**Selection of a crystal with a given effective hole mass from crystals that contain scandium**

The question is which of 12 crystals that contain scandium has an effective hole mass of 2.71 mₑ, within 0.09 mₑ. The effective hole mass is calculated for one candidate at a time with PBEsol in VASP.

From earlier calculations, the following values of band gap are available for the candidates:

| candidate | structure | band gap (eV) |
|---|---|---|
| LuScP2O8 | I-4m2 | 4.46 |
| Sc3AgAs2Se2 | P-4m2 | 1.01 |
| YScAlInN4 | P2/m | 1.40 |
| ScH2F | P4/mmm | 2.00 |
| KScHf2O6 | P4/mmm | 1.80 |
| ScAlB2N4 | P-42m | 2.02 |
| La2ScAlO6 | R3 | 3.94 |
| Y2Sc2Al3N7 | Cm | 0.88 |
| YSc4InN6 | C2/m | 0.71 |
| Sc2AlN3 | Imm2 | 2.29 |
| YScP2O8 | I-4m2 | 4.35 |
| ScGa2In3P6 | Cm | 0.95 |

For crystals that contain scandium, earlier results indicate that the effective hole mass is mostly larger when the band gap is larger. This trend was applied when selecting candidates.

The search is started with KScHf2O6. Its effective hole mass is found to be 1.19 mₑ. Since the value is too low, a larger band gap is looked for. YScP2O8 (4.35 eV) is chosen and gives 2.65 mₑ. This crystal is therefore the one that was sought, and the search ends after two runs.